Which of 12 crystals of space group P4/mmm has a density of 7.024 g/cm³, within 0.200 g/cm³? To find out, the density is calculated with PBE in VASP 6.6.1 for one candidate at a time. Already available for all candidates is the mean atomic mass, listed in the following table.

```
candidate   mean atomic mass (u)
La6SnPb                   144.92
CaCrO2                     31.02
KYHf2O6                    58.10
Cd2Fe6CN                   58.59
CoNiSi2Ge2                 53.18
Na6BrClO2                  28.53
LuAlBi2O6                  71.59
TlHF2                      60.85
WMoO6                      46.97
HfCrCN                     64.13
CaHgSn2                   119.52
CsScHf2O6                  63.08
```

In the search that follows, one guide is the trend seen earlier for crystals of space group P4/mmm: where the mean atomic mass is higher, the density is mostly higher as well. Calculated first, Cd2Fe6CN has a density of 8.180 g/cm³. The result lies above the target. The next candidate therefore has a lower mean atomic mass, namely CaCrO2 at 31.02 u, and gives 4.229 g/cm³. A straight line through the last two results puts the target at a mean atomic mass of about 50.52 u. Of the crystals left, CoNiSi2Ge2 comes nearest, at 53.18 u, and gives 6.210 g/cm³. The result lies below the target. The next candidate therefore has a higher mean atomic mass, namely KYHf2O6 at 58.10 u, and gives 7.053 g/cm³. Since this falls within the tolerance, the search is complete and this crystal is the answer.